One candidate at a time, GLLB-SC calculations in GPAW are used to find which of 11 crystals that contain selenium reaches a minimum direct gap of 6.635 eV, to within 0.200 eV. Geometries: relaxed earlier with PBE. The candidates are listed with their known mean atomic masses:

```
candidate,structure,mean atomic mass (u)
Mg2Zn2SeS3,P3m1,44.3
CaSeO3,Pnma,33.4
Cd3HgSeS3,P3m1,89.1
CdSnTeSe,Pmm2,109.4
CaSe,rock salt,59.5
ZrHfSe4,P-4m2,97.6
CsRbSc2Se4,C2/m,78.0
K5NaSe3,P-62m,50.6
BiSbSe3,Cc,113.5
Rb2SeBr6,Fm-3m,81.0
MgCd3SeS3,P3m1,67.1
```

Among crystals that contain selenium, earlier results indicate that a higher mean atomic mass mostly goes with a smaller minimum direct gap. The choice of candidates was guided by this. Starting with BiSbSe3, a minimum direct gap of 1.823 eV is obtained. Too low. Next is Mg2Zn2SeS3, whose mean atomic mass is lower (44.3 u). Result: 3.106 eV. The value falls short of the target. A lower mean atomic mass is chosen, that of CaSeO3 (33.4 u), giving 6.754 eV. This result meets the target of 6.635 eV, so the crystal sought has been found, after three runs.